Which strain along [010] under uniaxial stress gives Ta2PtWSi4 (Pm) a transverse strain of 0.403 %, within 0.070 %? Runs with PBE in SIESTA 5.4.2 are carried out until this is settled. The setup permits calculations at -1.5, -0.75, +0.75 and +1.5 %, and no other values can be chosen.

Starting at +1.5 %, the value comes out as −0.681 %.

The value obtained so far is too low. Since a crystal that is stretched in one direction usually shrinks across it, the next run uses +0.75 %, which gives −0.343 %.

According to a straight line through the last two points, the target lies at roughly −0.91 %. At −0.75 %, the nearest available setting, the value is 0.371 %.

With this value the target of 0.403 % is met within the tolerance, and the search is finished.